The question is at which strain along [11-20] under uniaxial stress the minimum direct gap of Ga2TeSe (P3m1) reaches 0.484 eV, within 0.020 eV. Calculations with HSE06@PBE in GPAW answer it. Each crystal structure was first relaxed with PBE+D3(BJ). The present values were calculated afterwards. Runs are possible only at the following settings: -1.6, -0.8, 0, +0.8 and +1.6 %.

The search starts at 0 %. The result is 0.621 eV.

This value is too high. One run does not show which way to go. A second run is therefore made at +1.6 %. It gives 0.315 eV.

The last two results define a straight line. It meets the target near +0.72 %. The next run is at +0.8 %, the nearest available setting, and gives 0.488 eV.

The target of 0.484 eV is met within the tolerance. The search stops here.

All runs from this protocol are collected in the following table. They appear in the order of execution.

```
strain (%)  minimum direct gap (eV)
0                             0.621
1.6                           0.315
0.8                           0.488
```